At which biaxial strain in the (0001) plane does the mean nearest-neighbour distance of Ti2VSnSe8 (P-3m1) reach 2.5587 Å, within 0.0010 Å? Calculations with PBE+D3(BJ) in VASP answer this. Runs could be performed at -3.6, -2.4, -1.2 and 0 % and at no other settings.

The search begins at 0 %, which gives 2.5759 Å.

The value so far was too high. Since stretching a crystal usually moves its atoms apart, the next run moved to −2.4 %, which gave 2.5590 Å.

Since this is within the tolerance of the target value, the search was complete after two runs.